### A target substitution energy among tantalum-doped crystals

Among 10 tantalum-doped crystals, we look for a substitution energy of −3.1 eV within 0.1 eV, computing each candidate with PBEsol in VASP 6.6.1.

The following table gives the change in volume per atom of the candidates, as obtained in earlier calculations.

| candidate | crystal structure | defect | change in volume (%) |
|---|---|---|---|
| Hf | hcp | Ta-doped, cell of 36 atoms | −0.50 |
| Ti | fcc | Ta-doped, cell of 27 atoms | 0.30 |
| NbSi3C4 | P3m1 | Ta-doped, cell of 32 atoms | −0.04 |
| MnMoB2O6 | R-3 | Ta-doped, cell of 40 atoms | 1.19 |
| NbSi2 | P6_422 | Ta-doped, cell of 27 atoms | −0.04 |
| TiWCS | P-6m2 | Ta-doped, cell of 32 atoms | 0.38 |
| HfB2 | P6/mmm | Ta-doped, cell of 24 atoms | −1.06 |
| Zr3HfO8 | I-42m | Ta-doped, cell of 24 atoms | −0.60 |
| ZrC | rock salt | Ta-doped, cell of 32 atoms | −1.06 |
| BaSrTi2O6 | Amm2 | Ta-doped, cell of 30 atoms | 1.14 |

Among tantalum-doped crystals, a larger change in volume per atom has mostly gone together with a lower substitution energy in earlier results, and the search makes use of this. We start with Ta-doped BaSrTi2O6. The calculation gives 0.5 eV. Too high. Next comes Ta-doped MnMoB2O6, with a larger change in volume per atom of 1.19 %. We obtain −3.1 eV. The value meets the target of −3.1 eV within the tolerance, so this crystal is the one we want.